The question is at which pressure the band gap of Cs2AgBiBr6 (Fm-3m) reaches 1.853 eV, within 0.020 eV. Calculations with TASK in GPAW answer it. The crystal structures had been relaxed beforehand with a different method, HSE06. We can run calculations at the following settings only: 0, 2, 4 and 6 GPa.

The first run is at 2 GPa. It gives 2.136 eV.

This is too high. With one run, the right direction is unknown. The second run uses 0 GPa. Its result is 2.356 eV.

A straight line through the last two runs reaches the target at about 4.6 GPa. The nearest available setting is 4 GPa. It gives 1.983 eV.

Drawing a straight line through the last two results gives about 5.4 GPa for the target. The nearest setting available is 6 GPa. It yields 1.860 eV.

This is within the tolerance of the target. The search stops here.